# Finding the strain along a shortest lattice vector under uniaxial stress that gives MoTe2 (single layer) a chosen band gap

The aim here is to find the strain along a shortest lattice vector under uniaxial stress at which the band gap of MoTe2 (single layer) comes to 1.02 eV, within 0.01 eV. Each step is a PBEsol calculation run in GPAW. Since calculations could be done at 0, +1.2, +2.4 and +4.8 % only, the question must be answered among these values.

At 0 %, the starting point, the result is 1.21 eV. The first run used a setting at the end of the available range, and its result was too high. Only settings on one side therefore remain, and the next to try is +1.2 %, which gives 1.16 eV. Fitting a straight line to the last two runs puts the target at about +4.6 %. We take +4.8 %, as close as we can get, and find 1.02 eV. The result is therefore acceptable and no further runs are needed.